We want to find the pressure at which FeCo3Ge (Cmcm) has a mean nearest-neighbour distance of 2.4217 Å, give or take 0.0010 Å. The runs use r2SCAN in the unnamed plane-wave code. You can choose from 0, 2, 4 and 6 GPa. Other settings cannot be run.

We start at 0 GPa and get 2.4475 Å. The result so far is too high. Since pressure usually brings the atoms closer together, the next run moves to 2 GPa, which gives 2.4385 Å.

From the last two runs, a linear estimate lands at about 5.7 GPa. The closest setting we have is 6 GPa. There the value is 2.4215 Å. That is close enough to 2.4217 Å, and the search ends after three runs.